This search covers 11 films that contain tantalum. We seek a surface energy of 1.73 J/m² within 0.07 J/m². Each candidate is calculated in turn with MACE-MPA-0 in MACE 0.3.16. Earlier calculations give the mean nearest-neighbour distance of each candidate:

```
candidate          crystal structure    film  mean nearest-neighbour distance (Å)
HfTaSi(110)                     Fmmm   6.7 Å                                 2.63
SrTa2O6(11-20)                 P-31m  10.6 Å                                 2.00
HfTa2Si6(001)                   C222  13.3 Å                                 2.60
HfTa2Mo2C5(110)                 C2/m   8.9 Å                                 2.10
Ta2CoMo(110)                 Heusler   6.7 Å                                 2.66
TiTa2Nb2N5(100)                 C2/m  10.4 Å                                 2.10
TaNb2Al9(001)                   Immm   5.7 Å                                 2.69
TaIr3(111)                Cu3Au type   6.8 Å                                 2.72
TiTa2NbO8(010)                  Imm2   6.9 Å                                 1.93
TaSi3Ge2C2(11-20)               P3m1   8.4 Å                                 2.03
Ta2N3(100)                      Pnma   8.2 Å                                 2.04
```

In earlier results for films that contain tantalum, a higher surface energy mostly comes with a larger mean nearest-neighbour distance. Candidates are chosen with this in mind. We start with HfTaSi(110). It gives 2.07 J/m². Too high, so a crystal with a smaller mean nearest-neighbour distance is tried: HfTa2Si6(001), at 2.60 Å, which gives 1.95 J/m². Since the value is too high, we try HfTa2Mo2C5(110). Its mean nearest-neighbour distance of 2.10 Å is smaller. The result is 2.69 J/m². Against expectation, HfTa2Mo2C5(110) moved the result away from the target. Mean nearest-neighbour distance is only part of the picture. The search continues. Since the value is too high, we try SrTa2O6(11-20). Its mean nearest-neighbour distance of 2.00 Å is smaller. The result is 0.85 J/m². The last two results suggest, by a linear estimate, a mean nearest-neighbour distance of about 2.05 Å. Ta2N3(100) is closest among those left, at 2.04 Å. It yields 1.76 J/m². It meets the target within the tolerance. The search ends after five runs.